# Screening crystals of space group I-4m2 for a target Debye temperature

Which of 15 crystals of space group I-4m2 has a Debye temperature of 509.73 K, within 10.00 K? To find out, we calculate the Debye temperature of one candidate after another with SevenNet-0 in SevenNet. Earlier calculations provide the volume per atom for every candidate, as summarised below.

```
candidate,volume per atom (Å³)
La2Ti3PdO10,12.6
Zn3Se2S,22.5
SrMnNiAs2,19.2
VSbO4,13.0
ZrHfGe2O8,12.0
Cd5TeSe2S2,29.6
TiAl2Ag,16.5
In2CuPSe2,25.7
La2Ti3MnO10,12.9
In3Sb2P,33.0
Zn4CdO5,13.2
Ga5AsP4,21.3
Zr2SiGeO8,11.8
Li2ScInO4,10.9
Ga2CuPSe2,21.9
```

For crystals of space group I-4m2, previous results indicate that the Debye temperature is mostly lower where the volume per atom is larger. This trend is used to choose candidates.

1. For Zr2SiGeO8, the first crystal calculated, the result is 600.54 K.
2. Since the value is too high, the next candidate is TiAl2Ag, with a larger volume per atom of 16.5 Å³. Its result is 234.53 K.
3. From a linear estimate through the last two results, the target lies near a volume per atom of 13.0 Å³. The closest remaining candidate is VSbO4, at 13.0 Å³, which gives 435.90 K.
4. A straight line through the last two results places the target at a volume per atom of about 11.7 Å³. The closest remaining candidate is ZrHfGe2O8 (12.0 Å³), which gives 519.41 K.

It matches the target of 509.73 K within the tolerance, and the search stops after four runs.